This entry determines the biaxial strain in the (10-10) plane at which NaFeN (P6_3mc) attains a mean nearest-neighbour distance of 2.0430 Å, within a tolerance of 0.0001 Å. The calculations use PBEsol and were run in SIESTA 5.4.2. The available settings are restricted to -1, -0.5, 0, +0.5 and +1 %, and no intermediate values can be computed.

The first run, at -1 %, gives 2.0328 Å.

The value obtained so far is too low. Since stretching a crystal usually moves its atoms apart, the next run is made at 0 %, which gives 2.0426 Å.

The direction was right, the distance too small. A run at +1 %, beyond the last setting, gives 2.0430 Å.

It agrees with the target of 2.0430 Å within the tolerance, which concludes the search.